We look for the thickness of a film with (11-20) faces that brings the ionisation energy of Al2PN (P3m1) to 5.473 eV within 0.040 eV, using LDA in CP2K 2026.2. Only 3.5, 5.2, 6.9 and 8.6 Å are available as settings for the runs.

We start at 3.5 Å and obtain 5.862 eV. We start at the end of the available settings, and the value comes out too high. The remaining settings all lie on one side, so we take 5.2 Å next and find 5.490 eV. We accept this result, since it falls within the tolerance around the target 5.473 eV. The search ends after two runs.